Among 12 crystals of space group Cm, the aim is to find one whose minimum direct gap is 1.14 eV, within 0.10 eV. Each candidate is calculated in turn with optB88-vdW using SIESTA 5.4.2. The following values of volume per atom come from earlier calculations on the candidates.

| candidate | volume per atom (Å³) |
|---|---|
| Na2HgSnSe3S | 28.0 |
| Al4PN3 | 13.0 |
| Cd3Te2S | 32.7 |
| Li2HgSnSe3S | 26.2 |
| Al2TeSe | 29.0 |
| Ti3GeO8 | 12.0 |
| Ga3InAsP3 | 23.3 |
| KPH2SO3 | 13.9 |
| Y3AlN4 | 15.9 |
| Ga6AsP5 | 21.8 |
| Zn6Se5S | 23.4 |
| Hf3GeO8 | 13.9 |

Among crystals of space group Cm, a larger volume per atom has mostly gone with a smaller minimum direct gap in earlier results, and the search uses this as a guide. Starting with Ga3InAsP3, the minimum direct gap comes out at 0.58 eV. The result is below the target. The next candidate, Ga6AsP5, has a smaller volume per atom of 21.8 Å³ and gives 1.12 eV. That matches the target of 1.14 eV, and the search stops with this crystal.